## Search over biaxial strain in the (001) plane for a target density in CaS (rock salt)

The aim here is to find the biaxial strain in the (001) plane at which the density of CaS (rock salt) reaches 2.69 g/cm³ within 0.01 g/cm³, using PBEsol calculations in Quantum ESPRESSO 7.5. Runs are available at 0, +0.8, +1.6 and +2.4 % and at no other settings, which means the setting in question can only be one of these.

At +2.4 %, the first value obtained is 2.58 g/cm³. It is known that stretching a crystal usually lowers its density. With the current value too low, this pointed the search toward +1.6 %, and the run there gave 2.61 g/cm³.

A straight line through the last two runs reaches the target at about -0.53 %, so the nearest available setting, 0 %, is taken next and gives 2.68 g/cm³. Since the value is within the tolerance, the search ends at this run, having used three runs in total.